The question is at which biaxial strain in the (001) plane the volume per atom of Mg4ZrSnO8 (P2/m) reaches 12.155 Å³, within 0.030 Å³. Calculations with MACE-MPA-0+D3(BJ) in MACE 0.3.16 answer it. The permitted settings are 0, +1.5, +3 and +4.5 %. Runs at other settings are not possible.

A first calculation at 0 % yields 11.492 Å³.

The value so far is too low. It is known that stretching a crystal usually gives it more volume. The next setting is chosen on the side this points to. That setting is +3 %. It gives 11.937 Å³.

The last two runs define a straight line. It meets the target at about +4.5 %. At +4.5 %, the nearest setting, the value is 12.142 Å³.

This value counts as a match for the target of 12.155 Å³. The search ends here.